## Search among crystals of two elements for a crystal with a given mean nearest-neighbour distance

Candidates from 12 crystals of two elements are calculated one by one with LDA in CP2K until one has a mean nearest-neighbour distance of 2.48 Å within 0.03 Å. For all candidates, the mean atomic mass is known beforehand and listed below.

```
candidate    structure  mean atomic mass (u)
NiCu5             C2/m                 62.74
In6Se7          P2_1/m                 95.52
CdTe               R3m                120.00
Si7C               R3m                 26.08
CdSe       zinc blende                 95.69
Sc2Te3            R-3m                 94.54
CaGa5            P-6m2                 64.78
TiN           P6_3/mmc                 30.94
Mn2S3             R-3c                 41.21
Si9Ge              I-4                 32.54
SnO2              C2/c                 50.24
Hg3Sb2           Pn-3m                169.06
```

For crystals of two elements, earlier results indicate that the mean nearest-neighbour distance is mostly larger where the mean atomic mass is higher. This guides the choice.

1. For the first candidate, In6Se7, the mean nearest-neighbour distance is 2.71 Å.
2. Too high. The next candidate has a lower mean atomic mass: NiCu5, at 62.74 u, gives 2.48 Å.

This result is within tolerance of the target, so this is the crystal sought.